Search among crystals of space group I-4m2 for a specified minimum direct gap

This section searches 16 crystals of space group I-4m2 for one with a minimum direct gap of 1.790 eV within 0.100 eV. Each candidate's minimum direct gap is calculated in turn with PBE+D3(BJ), using GPAW 26.7.0. The mean atomic mass is already known for every candidate and is listed below.

```
candidate	mean atomic mass (u)
In3AsP2	80
Al2GaSb3	81
AlIn2As3	80
Ga3As2P	65
BeHg2SeS2	92
Al2GaAs2P	51
Ti2CO2	28
MgHg2SeS2	95
Hg2PbSeS2	125
Ge2CO2	38
Al3As2P	44
Al2GaN3	28
Al2GaAs3	58
Al3SbAs2	59
Si2CO2	20
Al3AsP2	36
```

The choice is guided by earlier results for crystals of space group I-4m2, in which a higher mean atomic mass usually accompanies a smaller minimum direct gap.

1. The search starts with Al2GaSb3, which gives 0.800 eV.
2. Since the result is below the target, Al3As2P is chosen next for its lower mean atomic mass of 44 u. Its result is 1.808 eV.

This meets the target of 1.790 eV to within tolerance, and the search among the crystals ends.